We want to find the share of Ta replaced by Ag at which Ta (bcc) has an extinction coefficient at 193 nm of 1.7, within 0.1. To find it, we use calculations with MN12-L, carried out in VASP. Before these calculations, the structures had been relaxed with another method, r2SCAN. Calculations are available only at the following settings: 0, 12.5, 50, 75 and 100 %.

We start at 12.5 % and obtain 2.7. The value is too high. Since one run cannot tell us in which direction to move, we try a second setting, 75 %, and obtain 1.8. The search therefore ends after two runs, since the result is within the tolerance.